### Finding the right biaxial strain in the (110) plane for a target volume per atom of Cu2ZnSnSe4 (I-42m)

We want to find the biaxial strain in the (110) plane at which Cu2ZnSnSe4 (I-42m) has a volume per atom of 21.571 Å³, to within 0.050 Å³. The calculations use LDA in VASP. Keep in mind that the runs are limited to -2, -1, 0, +1 and +2 %.

At 0 %, the first result is 22.048 Å³.

We are too high at the moment. Recall that stretching a crystal usually gives it more volume. Following that, we try -1 % next, which gives 21.807 Å³.

Drawing a straight line through the last two results, we expect the target at about -2.0 %. At -2 %, the nearest setting we can use, the result is 21.568 Å³.

That meets the target, so we stop after three runs.

Putting it all together, the runs appear below in the sequence they were carried out.

| strain (%) | volume per atom (Å³) |
|---|---|
| 0 | 22.048 |
| -1 | 21.807 |
| -2 | 21.568 |